## Searching among crystals that contain hafnium for a wanted maximum zone-centre phonon frequency without LO shift

This section searches 11 crystals that contain hafnium for one with a maximum zone-centre phonon frequency without LO shift of 756.05 cm⁻¹. A deviation of 20.00 cm⁻¹ is allowed. Each candidate is calculated separately with vdW-DF-cx in SIESTA 5.4.2. The table below shows the known mean atomic mass of each candidate.

```
candidate	mean atomic mass (u)
HfTa2 (cubic Laves)	180
HfCd2 (cubic Laves)	134
HfNiSi (half-Heusler)	88
HfSiO4 (I4_1/amd)	45
HfTiO4 (I-4m2)	48
HfN (rock salt)	96
Hf2Ni (I4/mcm)	139
HfPtSi (half-Heusler)	134
ZrHf2S6 (R-3)	71
HfNi2 (cubic Laves)	99
HfB (rock salt)	95
```

We use a trend to guide the search. For crystals that contain hafnium, earlier results link a higher mean atomic mass to a lower maximum zone-centre phonon frequency without LO shift in most cases. For the first run, I chose HfNi2. Its calculated maximum zone-centre phonon frequency without LO shift is 375.05 cm⁻¹. This result is too low. So the next candidate should have a lower mean atomic mass. I chose HfTiO4, with a mean atomic mass of 48 u. It gives 685.66 cm⁻¹. The result falls short of the target. The next crystal needs a lower mean atomic mass. HfSiO4 fits this with 45 u. Its result is 1013.44 cm⁻¹. After three runs, no matching crystal was found. The search rule and the earlier results set the expected mean atomic mass between 45 u and 48 u. However, no untried candidate has a mean atomic mass in this interval. The nearest result belongs to HfTiO4, with a value of 685.66 cm⁻¹.